## Which biaxial strain in the (001) plane gives VNi2Pd3SiGe2 (Pm) the wanted mean nearest-neighbour distance

PBEsol calculations in VASP are used to find at which biaxial strain in the (001) plane the mean nearest-neighbour distance of VNi2Pd3SiGe2 (Pm) equals 2.382 Å, within 0.002 Å. Calculations can be carried out only at the following settings: -2.4, -1.2, 0, +1.2 and +2.4 %.

The first run, at +1.2 %, gives 2.401 Å. So far the result is too high, and stretching a crystal usually moves its atoms apart. This points to 0 % as the next setting, which yields 2.392 Å. A straight line through the last two runs reaches the target at about -1.3 %. The nearest available setting is -1.2 %, which gives 2.382 Å. The target of 2.382 Å is met at -1.2 %, with 2.382 Å, after three runs.